Here is the search for a minimum optical phonon frequency of 185.02 cm⁻¹, within 4.00 cm⁻¹, among 8 crystals with the Heusler structure. Each candidate was calculated in turn with MACE-MPA-0 in MACE 0.3.16. From calculations done before, the mean nearest-neighbour distance of each candidate is as follows:

```
candidate	mean nearest-neighbour distance (Å)
LiGa2Au	2.778
Lu2MgGa	3.110
TiCo2Ge	2.513
NiAu2Sn	2.823
CuAu2Sn	2.871
NbWMo2	2.772
InNi2Sn	2.739
AlNi2Mo	2.559
```

Earlier results for crystals with the Heusler structure show that those with a larger mean nearest-neighbour distance mostly have a lower minimum optical phonon frequency, so I used that to guide the choice. First up was Lu2MgGa, with a result of 75.67 cm⁻¹. With the result too low, InNi2Sn came next because of its smaller mean nearest-neighbour distance (2.739 Å). It gave 54.84 cm⁻¹. Against the rule of thumb, InNi2Sn took the result further from the target, which shows that the mean nearest-neighbour distance isn't all that matters. With the result too low, TiCo2Ge came next because of its smaller mean nearest-neighbour distance (2.513 Å). It gave 185.42 cm⁻¹. This one fits, and the search ended after three runs.